Setting the pressure to get the target minimum optical phonon frequency for Al4TeSeS2 (P3m1)

My goal was a minimum optical phonon frequency of 30 cm⁻¹ for Al4TeSeS2 (P3m1), within 1 cm⁻¹, by adjusting the pressure. I did the calculations in the unnamed code at the r2SCAN+D3(BJ) level. Of all the settings, only 0, 1.5, 3 and 6 GPa are open to me for runs.

I started at 0 GPa and got 22 cm⁻¹.

The value from my first run was too low, and that run had used the last setting available in that direction. That left one side only, so I tried 3 GPa and got 35 cm⁻¹.

The last two runs, joined by a straight line, point to about 1.8 GPa. I went with 1.5 GPa, the closest I could do, which gave 30 cm⁻¹.

Close enough to the target, so I stopped here.